For Ge2TeS (Cm), the change in volume per atom depends on the pressure. The aim is a change in volume per atom of -15.851 %, within 0.500 %. We calculate it with PET-MAD-S 1.6 in UPET. Runs are possible at 2, 4, 6 and 8 GPa, and at no other setting.

The first run, at 2 GPa, gives -6.201 %. The value from the first run is too high. That run used the outermost setting, so nothing lies further in that direction. We therefore turn to 4 GPa, and obtain -10.202 %. A straight line through the two latest results suggests about 6.8 GPa. Since 6 GPa is the nearest setting, we run there. It gives -13.365 %. Drawing a straight line through the last two points, we expect the target near 7.6 GPa. The run at 8 GPa, the nearest setting, gives -15.984 %. That value falls within the tolerance, and the search stops here.